Calculations with PET-MAD-S 1.6 in UPET 0.3.1 were performed for one candidate at a time, to identify which of 11 crystals that contain phosphorus has an estimated Vickers hardness of 4.7 GPa within 0.1 GPa. The mean nearest-neighbour distance of each candidate, taken from earlier calculations, is listed below.

```json
[
  {"candidate": "In3SbP2", "structure": "P3m1", "mean nearest-neighbour distance (Å)": 2.594},
  {"candidate": "In2AsP", "structure": "R3m", "mean nearest-neighbour distance (Å)": 2.578},
  {"candidate": "In3SbP2", "structure": "C222", "mean nearest-neighbour distance (Å)": 2.612},
  {"candidate": "Al2AsP", "structure": "R3m", "mean nearest-neighbour distance (Å)": 2.396},
  {"candidate": "InBP2", "structure": "P3m1", "mean nearest-neighbour distance (Å)": 2.131},
  {"candidate": "Ga2In2SbAsP2", "structure": "P1", "mean nearest-neighbour distance (Å)": 2.464},
  {"candidate": "Ga2In2SbP3", "structure": "R3m", "mean nearest-neighbour distance (Å)": 2.476},
  {"candidate": "Al4PN3", "structure": "P-43m", "mean nearest-neighbour distance (Å)": 1.992},
  {"candidate": "GaIn3P4", "structure": "Pm", "mean nearest-neighbour distance (Å)": 2.461},
  {"candidate": "Ga4SbP3", "structure": "P-43m", "mean nearest-neighbour distance (Å)": 2.417},
  {"candidate": "Ga4SbAsP2", "structure": "Pmm2", "mean nearest-neighbour distance (Å)": 2.428}
]
```

Within crystals that contain phosphorus, earlier results link a larger mean nearest-neighbour distance to a lower estimated Vickers hardness in most cases. The candidates were chosen on this basis. The search starts with In2AsP, which gives 4.0 GPa. To raise the result, a candidate with a smaller mean nearest-neighbour distance was selected: Ga2In2SbAsP2, with 2.464 Å. It gives 4.9 GPa. A straight line through the last two points reaches the target at a mean nearest-neighbour distance of about 2.489 Å. Among the candidates not yet calculated, Ga2In2SbP3 (2.476 Å) is closest and yields 4.7 GPa. This crystal is the one sought, and the search ends after three runs.